Goal: a mean nearest-neighbour distance of 2.6273 Å for HfTeS (single layer), within 0.0006 Å, by varying the biaxial strain in its plane. All runs use LDA in GPAW 26.7.0. Runs are possible only at 0, +0.5, +1 and +2 %.

Starting at 0 %, the result is 2.6141 Å. So far the value is too low. Given that stretching a crystal usually moves its atoms apart, +0.5 % is run next and produces 2.6171 Å. A straight line through the last two runs reaches the target at about +2.20 %. The nearest available setting, +2 %, gives 2.6271 Å. This is within the tolerance, so the search ends.

All runs from the steps above are collected here in the order of execution.

```
strain (%)  mean nearest-neighbour distance (Å)
0                                        2.6141
0.5                                      2.6171
2                                        2.6271
```